### Screening of crystals that contain lutetium for band gap

Which of 11 crystals that contain lutetium has a band gap of 6.67 eV, within 0.20 eV? The band gap is calculated for one candidate at a time with HSE06@PBE in GPAW. The calculations use structures relaxed earlier with PBEsol.

Known values of mean atomic mass for the candidates are as follows.

| candidate | mean atomic mass (u) |
|---|---|
| Li2LuYF8 (I-4) | 36 |
| LuYAl2O6 (R32) | 41 |
| LiLu4AlS8 (F-43m) | 71 |
| LuGa2InO6 (P-3m1) | 53 |
| LuInO3 (R-3) | 68 |
| LuGa2BiO6 (P4/mmm) | 62 |
| Lu2Si2O7 (C2/m) | 47 |
| Na3CaLuSe4 (P-43m) | 67 |
| LuYAl2O6 (P4/mmm) | 41 |
| LuTeF (R-3m) | 107 |
| LuTa2AlO8 (Immm) | 58 |

For crystals that contain lutetium, earlier results indicate that the band gap mostly falls as the mean atomic mass rises: a higher mean atomic mass usually means a smaller band gap. This informs the selection.

The first calculation, of LuYAl2O6 (R32), yields 7.32 eV.

To lower the result, Lu2Si2O7, with a higher mean atomic mass of 47 u, is calculated next: 6.67 eV.

This crystal is therefore the one sought, and the search ends.